For HgSe (zinc blende), the density depends on the share of Hg replaced by Zn. We look for the setting that gives 8.244 g/cm³, within 0.100 g/cm³, using LDA in VASP 6.6.1. Not every setting can be computed. The runs are limited to 0, 25, 50, 75 and 100 %.

The search begins at 100 %, and this run gives 5.524 g/cm³.

The opening run, at one extreme of the settings, fell short of the target. Because of this, only settings on one side are left. We try 50 % next and obtain 7.110 g/cm³.

The last two runs define a straight line. It meets the target at about 14 %, so we take the nearest setting, 25 %. The result is 7.727 g/cm³.

From the last two points, a straight line predicts the target at roughly 4 %. At 0 %, the nearest available setting, we get 8.238 g/cm³.

We are now within the tolerance, and the search is complete.